Tuning the volume per atom of Sr2LiPt (Cm) by share of Sr replaced by Ca

For Sr2LiPt (Cm), the volume per atom should reach 32.167 Å³, give or take 0.300 Å³. The setting varied is the share of Sr replaced by Ca, and each run uses HSE06 in the unnamed plane-wave code. Runs are available only at the following settings: 0, 33.3, 50, 83.3 and 100 %.

The search starts at 33.3 %, which gives 31.566 Å³.

The result falls short of the target. A second run at 83.3 % is needed to see which way to go, and it gives 28.919 Å³.

The result got further from the target, so the next try is at 0 %, on the other side, with a result of 33.221 Å³.

Here the search runs out of settings. The result for 0 % and the result for 33.3 % sit on either side of 32.167 Å³, but neither is within the tolerance. Of the two, 33.3 % comes closest with 31.566 Å³. Joining the two results with a straight line reaches 32.167 Å³ near 21 %.